Question: which of the 9 crystals that contain sulfur reaches a minimum direct gap of 1.18 eV, within 0.07 eV? It is answered by calculating one candidate at a time with LDA in GPAW 26.7.0. All structures come from an earlier relaxation with PBE, a different method. The table gives the known mean atomic mass of the candidates:

```
candidate          mean atomic mass (u)
BeCd2Se2S (I-4m2)                    71
ScAgTeS (P1)                         78
BaSr7Zn4S12 (Pm)                     58
Rb2LaLuS4 (C2/m)                     77
Al4Te2SeS (Pm)                       59
Zn3Cd5SeS7 (P3m1)                    66
Cd3HgS4 (P3m1)                       83
HgSO4 (F-43m)                        49
Pb2TeS (Pm)                         144
```

Earlier results for crystals that contain sulfur show that those with a higher mean atomic mass mostly have a smaller minimum direct gap. This guides the choice of the next candidate. The search begins with Rb2LaLuS4, which gives 2.30 eV. Above the target: a higher mean atomic mass is needed, and Pb2TeS, at 144 u, gives 0.52 eV. The result lies below the target, so Cd3HgS4, whose mean atomic mass is lower at 83 u, is tried. It gives 0.28 eV. Against the rule of thumb, Cd3HgS4 moved the value away from the target. The mean atomic mass alone does not decide, and the search goes on. Since the value is too low, the search moves to a lower mean atomic mass. The choice is ScAgTeS (78 u), which gives 1.20 eV. Here the crystal meets the target of 1.18 eV, and no further candidates need checking.